# Finding a crystal with a chosen lattice parameter a among crystals with the rock-salt structure that contain carbon

The search covers 10 crystals with the rock-salt structure that contain carbon. Its aim is a lattice parameter a of 4.762 Å, within 0.030 Å. Each step is one calculation with PBEsol in VASP. The mean atomic mass of each candidate is already known. The table lists it.

```
candidate,mean atomic mass (u)
LiC,9.5
SnC,65.4
MoC,54.0
CrC,32.0
WC,97.9
GeC,42.3
TiC,29.9
GdC,84.6
InC,63.4
SiC,20.0
```

Among crystals with the rock-salt structure that contain carbon, a higher mean atomic mass mostly goes with a larger lattice parameter a. This rule comes from earlier results. It is used to pick the next candidate.

The first candidate is TiC. Its lattice parameter a comes out as 4.295 Å. The value is too low. The search moves to a higher mean atomic mass. For SnC, with 65.4 u, the result is 4.744 Å. With this result the search is complete after two runs. This crystal is the answer.